Goal: find the pressure at which the density of MnCoNi6 (R-3m) reaches 9.11 g/cm³, within 0.04 g/cm³. We run PET-OMat-S calculations in UPET 0.3.1. The only settings we can calculate are 0, 4, 8 and 16 GPa.

The run at 0 GPa gives 8.66 g/cm³. So far the value is too low, and pressure raises the density. This points to 8 GPa as the next setting. It gives 9.10 g/cm³. The result falls within the tolerance, and the search ends.